## Searching among crystals that contain tin for a crystal with a given mean nearest-neighbour distance

I want to find, among 10 crystals that contain tin, one with a mean nearest-neighbour distance of 2.615 Å within 0.040 Å. Each candidate is calculated separately with PBEsol in VASP. The table lists the mean atomic mass, which I already have for all candidates.

```
candidate	structure	mean atomic mass (u)
In2CuSn3	P6_3/mmc	108.22
CdSnBiSb	I2_12_12_1	140.47
Ba3HfSn2O9	P-3m1	64.79
ZrSnO4	I-4m2	45.66
In4Cu5Sn	Cm	89.57
Si2Sn2Pb	R3m	100.16
SnTe2	CdI2 type	124.64
Mg2Ge3Sn3O8	Pm	46.91
Ni6Sn2BiSb	Pmm2	92.03
HgSn2Te2Se	P3m1	128.70
```

I choose using a trend from earlier results for crystals that contain tin: where the mean atomic mass is higher, the mean nearest-neighbour distance is mostly larger as well.

I start with Ni6Sn2BiSb, whose mean nearest-neighbour distance comes out as 2.483 Å. The value is too low, so the next candidate is Si2Sn2Pb, with a higher mean atomic mass of 100.16 u. It yields 2.618 Å. This is the crystal I was looking for, found after two runs.